Which of these 10 crystals that contain carbon has an elastic constant C11 of 296.1 GPa, give or take 9.0 GPa? We go through them one by one, computing the elastic constant C11 with PET-OMat-S in UPET. Here is the volume per atom for each candidate, taken from earlier calculations:

| candidate | volume per atom (Å³) |
|---|---|
| Nb4CrCN4 (R3m) | 10.711 |
| Zn2Ni6C (Fm-3m) | 10.797 |
| ZnAl3C3 (R3m) | 11.868 |
| ZrNb2CN2 (P3m1) | 11.590 |
| VBC (P-6m2) | 7.733 |
| VSi5C6 (P3m1) | 10.684 |
| Cr4AlGeC2 (P-6m2) | 11.173 |
| TaNb4C5 (R-3m) | 11.391 |
| Ge4C (I-4m2) | 18.513 |
| Hf2SiC (R-3m) | 15.655 |

What guides the choice is a trend in earlier results for crystals that contain carbon: where the volume per atom is larger, the elastic constant C11 is mostly lower.

1. Our first pick is VBC. It comes out at 624.2 GPa.
2. The value lies above the target. A crystal with a larger volume per atom should help, so Hf2SiC (15.655 Å³) is next, giving 268.6 GPa.
3. We're below the target, so we pick ZnAl3C3, whose volume per atom of 11.868 Å³ is smaller. That gives 265.6 GPa.
4. The rule of thumb let us down with ZnAl3C3, whose result moved away from the target. The volume per atom is only part of the picture, and we continue. Since that is too low, Cr4AlGeC2, with a smaller volume per atom of 11.173 Å³, is next. Result: 295.0 GPa.

With that result, close to 296.1 GPa, this crystal is the one the search was looking for.